At what share of V replaced by Nb does V3Ni (Pm-3n) have a volume per atom of 15.33 Å³, to within 0.20 Å³? I find out with calculations in Quantum ESPRESSO, using PBEsol. Calculations can be done at 0, 16.7, 66.7, 83.3 and 100 % and at no other settings.

Beginning with 100 %, I get 15.88 Å³.

I began at an extreme setting, and the value came out too high. That leaves the settings on a single side, and of these I take 83.3 % next. The result is 15.31 Å³. This result lies close enough to 15.33 Å³, and the search ends after two runs.